# Band gap target across crystals that contain oxygen

This search looks for a crystal among 8 crystals that contain oxygen whose band gap comes to 2.53 eV, to within 0.10 eV. Each is calculated in turn with r2SCAN+rVV10 in the unnamed code. Available beforehand: mean atomic mass for every candidate.

| candidate | mean atomic mass (u) |
|---|---|
| BaTiO3 (Amm2) | 47 |
| MgAl2O4 (spinel) | 20 |
| PbO (P4/nmm) | 112 |
| GeO2 (rutile) | 35 |
| BaTiO3 (R3m) | 47 |
| Mg2ZnO3 (Immm) | 27 |
| HfO2 (Pnma) | 70 |
| WO3 (P6/mmm) | 58 |

For crystals that contain oxygen, a higher mean atomic mass has mostly gone with a smaller band gap in earlier results. That trend steers the selection.

Starting with Mg2ZnO3, the band gap comes out as 3.65 eV.

Result too high. Next candidate BaTiO3 (Amm2), mean atomic mass 47 u, higher than before. Result 2.56 eV.

That matches the target of 2.53 eV, so this crystal is the answer. Search closed after two runs.